Work function screening of films that contain copper

We calculate the work function of 13 films that contain copper one by one with PBEsol in VASP until one lands within 0.050 eV of 5.079 eV.

The following table gives the mean nearest-neighbour distance of the candidates, taken from earlier calculations.

| candidate | crystal structure | film | mean nearest-neighbour distance (Å) |
|---|---|---|---|
| SrMgCuSb2(11-20) | P3m1 | 8.9 Å | 2.7513 |
| AlCuAg(010) | Imm2 | 7.9 Å | 2.5528 |
| Mg2ZnCuO4(001) | – | 12 Å, Cu at the surface | 2.0541 |
| CuPd(0001) | – | 8 Å, Pd at the surface | 2.5192 |
| Al4CuRh(100) | I422 | 12.0 Å | 2.4924 |
| Ni2Cu5(100) | C2/m | 12.4 Å | 2.4524 |
| MgCuSn(110) | half-Heusler | 6.5 Å | 2.6228 |
| CuAgAu2Sn2(100) | Immm | 7.9 Å | 2.6714 |
| CuSe2(100) | Pnnm | 5.0 Å | 2.3612 |
| Cu5Pt(001) | P2/m | 18.7 Å | 2.5160 |
| TiAl3Cu(11-20) | P3m1 | 8.3 Å | 2.5561 |
| Cu2Ag3(0001) | – | 12 Å, Cu at the surface | 2.6823 |
| ZnNi2Cu(110) | Heusler | 4.0 Å | 2.4044 |

The choice draws on earlier results for films that contain copper: where the mean nearest-neighbour distance is larger, the work function is mostly smaller.

We start with Ni2Cu5(100), which gives 4.674 eV.

That is too low, so the next candidate has a smaller mean nearest-neighbour distance: CuSe2(100), at 2.3612 Å. It gives 5.085 eV.

This crystal fits the target of 5.079 eV, and the search stops here.